Here the target is a maximum zone-centre phonon frequency without LO shift of 397 cm⁻¹, within 20 cm⁻¹. There are 11 crystals that contain lanthanum to choose from. We work through them one at a time with PET-OMat-S in UPET 0.3.1.

Each candidate's volume per atom is already known from earlier work. Here they are.

| candidate | structure | volume per atom (Å³) |
|---|---|---|
| LaYTi2O6 | I-42m | 12.1 |
| La2MnAlO6 | P4/mmm | 11.6 |
| LaAl3Pd2 | P6/mmm | 18.8 |
| Li2LaIn | Heusler | 22.6 |
| RbLaCl4 | R-3m | 32.6 |
| LaCoCuGe2 | I-4m2 | 17.9 |
| LaLuH6 | R-3m | 9.3 |
| La2ZnCu2Sn | Pc | 23.2 |
| LaSe | rock salt | 28.4 |
| LaNi3Pb2 | P6/mmm | 20.0 |
| LaHfCoAu | Amm2 | 21.2 |

Earlier work on crystals that contain lanthanum helps here. In those crystals, the maximum zone-centre phonon frequency without LO shift mostly falls as the volume per atom rises. So we pick candidates accordingly.

Our first choice is RbLaCl4. The calculation gives 232 cm⁻¹. This is below the target. Next comes LaSe, whose volume per atom is smaller: 28.4 Å³. It gives 175 cm⁻¹. This goes the wrong way. LaSe breaks the rule of thumb, which shows that the volume per atom alone does not decide. The search continues. A smaller volume per atom should bring the value up. So we try La2ZnCu2Sn, at 23.2 Å³. The result is 213 cm⁻¹. Too low. The next candidate should have a smaller volume per atom. We take LaAl3Pd2 (18.8 Å³), which gives 383 cm⁻¹. So this crystal is the one sought. We stop here.